Using VASP with LAK, runs at several settings were made to find the pressure at which the mean nearest-neighbour distance of Mo (bcc) is 2.7693 Å, within 0.0010 Å. Only the settings 0, 1.5, 3 and 6 GPa were available for the runs.

I started with a run at 3 GPa, which gives 2.7589 Å.

Physics gives a clear hint here: pressure usually brings the atoms closer together. With the value too low, the next setting to try was 1.5 GPa, and it produced 2.7643 Å.

According to a straight line through the last two points, the target lies at about 0.1 GPa. The nearest setting that can be used is 0 GPa, which gives 2.7699 Å.

That is within the tolerance, so this run concluded the search.